At which biaxial strain in the (0001) plane does the density of states near the Fermi level of Ta5Si3 (P6_3/mcm) come to 0.59 states/eV per atom? The tolerance is 0.01 states/eV per atom. To answer this, I ran PBE calculations in Quantum ESPRESSO 7.5. We were limited to runs at -2, -1, 0, +1 and +2 %.

A first run is made at 0 %. It gives 0.63 states/eV per atom.

This value is too high. One run does not show which way to go. So a second run is made at −2 %. It gives 0.59 states/eV per atom.

This is within the tolerance. The search is complete.